Task for Sb (R-3m): tune the share of Sb replaced by As until the volume per atom hits 25.8 Å³, within 0.4 Å³. All runs use SevenNet-l3i5 in SevenNet. The only settings we can calculate are 0, 37.5, 62.5, 75 and 100 %.

We begin with 75 %, which yields 25.2 Å³. Too low so far, and the direction is unclear from a single run. We add a run at 100 %: 23.4 Å³. We fit a straight line to the last two runs, which hits the target near 67 %. The run at 62.5 %, closest to that, gives 26.1 Å³. That is within the tolerance. The search takes three runs in total.